The mean nearest-neighbour distance of crystals of space group P6_3/mmc that contain molybdenum and the search for a wanted value

This section searches 10 crystals of space group P6_3/mmc that contain molybdenum for one with a mean nearest-neighbour distance of 2.52 Å, to within 0.02 Å. Candidates are calculated one at a time with r2SCAN in VASP. The mean atomic mass of every candidate is already known and is listed in the following table.

```
candidate  mean atomic mass (u)
Ga2Mo                     78.47
MoP2                      52.63
CrMoN2                    43.99
MoP                       63.46
GaMo2C                    68.41
ZnMoN2                    47.34
MoN2                      41.32
MoAs                      85.44
ZrMoN2                    53.80
MoN                       54.98
```

Earlier results suggest a useful rule for crystals of space group P6_3/mmc that contain molybdenum: where the mean atomic mass is higher, the mean nearest-neighbour distance is mostly larger as well. The search followed this rule in choosing candidates.

1. As a starting point, MoP is calculated, giving a mean nearest-neighbour distance of 2.45 Å.
2. As this is below the target, the next candidate is Ga2Mo, whose mean atomic mass of 78.47 u is higher. Its calculation yields 2.52 Å.

Since this lies within the tolerance, the crystal in question is the one sought, and the search stops after two runs.